# Selection by energy above the bulk within a set of sheets that contain sulfur

We sought to identify which of 8 sheets that contain sulfur has an energy above the bulk of 0.39 J/m², to within 0.01 J/m², by calculating the energy above the bulk of one candidate at a time with PBEsol+D3 in SIESTA.

Values of layer spacing for each candidate, taken from earlier calculations, are listed below.

| candidate | form | layer spacing (Å) |
|---|---|---|
| SiPbCS | 2 layers | 7.860 |
| Sn4Te3SeS4 | 2 layers | 5.990 |
| SnS2 | 4 layers | 5.645 |
| Ga4SeS3 | 2 layers | 7.665 |
| Al2SeS | 3 layers | 7.978 |
| In4Se3S | 2 layers | 8.267 |
| InS | 2 layers | 4.271 |
| In3Se2S | 2 layers | 8.091 |

The selection relied on a trend seen in earlier results for sheets that contain sulfur, in which a larger layer spacing usually accompanies a lower energy above the bulk. For the first candidate, SiPbCS, the calculation gave 0.29 J/m². The result lies below the target. The next candidate, Ga4SeS3, has a smaller layer spacing (7.665 Å) and gave 0.39 J/m². As the value lies within the tolerance, this is the crystal sought, found after two runs.